### Screening crystals of space group Pmc2_1 that contain germanium for a target formation energy

To find which of 9 crystals of space group Pmc2_1 that contain germanium came to a formation energy of −0.4279 eV/atom, within 0.0040 eV/atom, candidates were calculated singly in Quantum ESPRESSO 7.5 with PBE.

The volume per atom of each candidate, known from earlier calculations, was as follows.

```
candidate,volume per atom (Å³)
NiPdSiGe,14.4
PdIrGe2,16.2
Ni2SiGe,13.0
Pd2SiGe,15.8
NiPtGe2,15.3
IrRuGe2,15.2
CoNiSiGe,12.7
PtIrGe2,16.3
Pt2SiGe,16.1
```

The search was guided by a trend seen earlier for crystals of space group Pmc2_1 that contain germanium: where the volume per atom was larger, the formation energy was mostly lower.

The search began with NiPdSiGe, which gave −0.4106 eV/atom. A candidate with a larger volume per atom was needed because the result was too high. IrRuGe2, with 15.2 Å³, gave −0.2581 eV/atom. Against expectation, IrRuGe2 moved the result away from the target, showing that the volume per atom did not settle the matter. To bring the value down, PtIrGe2 was calculated next, its volume per atom being 16.3 Å³ and thus larger. The result was −0.4275 eV/atom. This crystal matched the target of −0.4279 eV/atom, and the search was ended after three runs.